We want to find, among 15 crystals of space group F-43m, a crystal with a volume per atom of 13.667 Å³, allowing 0.300 Å³ either way. The volume per atom is calculated for one candidate after another with PBEsol in Quantum ESPRESSO 7.5.

For every candidate, the mean atomic mass is already known. The table lists it.

<table>
<tr><th>candidate</th><th>mean atomic mass (u)</th></tr>
<tr><td>BaCaFeH6</td><td>27</td></tr>
<tr><td>MnNiAgGe</td><td>74</td></tr>
<tr><td>TiNi4PbO8</td><td>44</td></tr>
<tr><td>SrZrHfPbO6</td><td>66</td></tr>
<tr><td>CsKNaYCl6</td><td>50</td></tr>
<tr><td>CsRbMnF6</td><td>43</td></tr>
<tr><td>CoCuAgSn</td><td>87</td></tr>
<tr><td>TiNi4SnO8</td><td>38</td></tr>
<tr><td>CaZrSnPbO6</td><td>55</td></tr>
<tr><td>InNiPd2</td><td>97</td></tr>
<tr><td>TaV4Mo</td><td>80</td></tr>
<tr><td>KCaZrBiO6</td><td>48</td></tr>
<tr><td>LiMgPdSn</td><td>64</td></tr>
<tr><td>KCaNbSnO6</td><td>39</td></tr>
<tr><td>TiNi4GeO8</td><td>35</td></tr>
</table>

For crystals of space group F-43m, earlier results suggest that a higher mean atomic mass usually goes with a larger volume per atom. This helps us decide which candidate to try.

1. Starting with CoCuAgSn, we get a volume per atom of 14.671 Å³.
2. To bring the value down toward the target, we try TaV4Mo, with a lower mean atomic mass of 80 u. The result is 14.219 Å³.
3. If the mean atomic mass and the result were linked by a straight line, the target would sit at about 71 u. We choose MnNiAgGe, whose mean atomic mass of 74 u is closest, and get 13.854 Å³.

This lies within the tolerance, so the search ends with this crystal.